We search for the biaxial strain in the (0001) plane that sets the volume per atom of GaBAs2 (R3m) to 17.97 Å³ within 0.03 Å³. Each run uses PBEsol in Quantum ESPRESSO. Calculations are available only at -2.25, -1.5, -0.75 and 0 %.

At -1.5 %, the first calculation yields 17.55 Å³. The current result is too low. It is known that stretching a crystal usually gives it more volume. This points to -0.75 %, which yields 17.76 Å³. A linear estimate from the last two runs points to about 0.00 %. We run the closest available setting, 0 %. This yields 17.98 Å³. At 0 %, we obtain 17.98 Å³. This satisfies the target of 17.97 Å³.